**The minimum direct gap of crystals that contain lead: a screening for a target value**

The question is which of 11 crystals that contain lead has a minimum direct gap of 2.179 eV, to within 0.100 eV. Candidates are calculated one after the other with HSE06@PBE in GPAW. All calculations start from structures that had been relaxed with PBEsol. The table below lists the candidates together with their mean atomic mass, which is already known.

```json
[
  {"candidate": "Ir2Pb2O7", "structure": "Fd-3m", "mean atomic mass (u)": 83},
  {"candidate": "CdPbSe2", "structure": "R3m", "mean atomic mass (u)": 119},
  {"candidate": "ZrSnPb2O6", "structure": "I4/m", "mean atomic mass (u)": 72},
  {"candidate": "Ba3Hf2PbO9", "structure": "P4/mmm", "mean atomic mass (u)": 75},
  {"candidate": "MgHg2PbS4", "structure": "P3m1", "mean atomic mass (u)": 95},
  {"candidate": "Ta2PbO6", "structure": "P-31m", "mean atomic mass (u)": 74},
  {"candidate": "CsNaPb2Cl6", "structure": "P4/mmm", "mean atomic mass (u)": 78},
  {"candidate": "K2PbO3", "structure": "Cmcm", "mean atomic mass (u)": 56},
  {"candidate": "Si3PbO8", "structure": "C2", "mean atomic mass (u)": 35},
  {"candidate": "PbIF", "structure": "P4/nmm", "mean atomic mass (u)": 118},
  {"candidate": "Pb2TeSe", "structure": "Pmc2_1", "mean atomic mass (u)": 155}
]
```

In crystals that contain lead, the minimum direct gap and the mean atomic mass have mostly varied in opposite directions in earlier results. The search relies on this tendency when choosing candidates.

1. K2PbO3 is calculated first. The result is 2.675 eV.
2. The target lies below this value. The next crystal should have a higher mean atomic mass, and Ta2PbO6, at 74 u, is chosen. Its result is 4.479 eV.
3. Contrary to the expected trend, Ta2PbO6 takes the value further from the target. This shows that the mean atomic mass is not the only factor. The search continues. Since the result is too high, a candidate with a higher mean atomic mass is chosen. CdPbSe2 has a mean atomic mass of 119 u and gives 2.196 eV.

With this result the sought crystal is found. The search is complete.